Search among crystals of space group Pmm2 for a target maximum zone-centre phonon frequency without LO shift

The aim of this search is a maximum zone-centre phonon frequency without LO shift of 343.85 cm⁻¹ within 20.00 cm⁻¹ among 14 crystals of space group Pmm2. The maximum zone-centre phonon frequency without LO shift of each candidate was calculated individually with SevenNet-0 in SevenNet 0.13.0. For reference, the candidates and their mean nearest-neighbour distance, known from earlier calculations, are:

```
candidate    mean nearest-neighbour distance (Å)
Sr2NbBiO6                                 2.1077
TaV3N4                                    2.1066
ZrHf2NbO8                                 2.0646
Si5Ge6Sn                                  2.4394
NiAu2Pd3Sn2                               2.7949
BaSrZr2O6                                 2.2442
HfTiGe2O6                                 1.9637
Si5Ge3                                    2.3928
HfMoN2                                    2.2143
WMoN2                                     2.1828
Ti2TaNbN4                                 2.1550
ZrHf2TaO8                                 2.0626
In2CuAg4Au                                2.8875
Al5BAs6                                   2.3529
```

Among crystals of space group Pmm2, a larger mean nearest-neighbour distance has mostly gone with a lower maximum zone-centre phonon frequency without LO shift in earlier results, and I chose candidates accordingly.

For the first candidate, ZrHf2TaO8, the calculation gives 593.39 cm⁻¹. Because this is too high, I picked Si5Ge3 next, with a larger mean nearest-neighbour distance (2.3928 Å). The calculation yields 383.86 cm⁻¹. Drawing a straight line through the two most recent results gives a mean nearest-neighbour distance of roughly 2.4559 Å. I therefore calculated Si5Ge6Sn (2.4394 Å), the nearest candidate left, and obtained 335.22 cm⁻¹. The search therefore ends here, with this crystal as the one sought.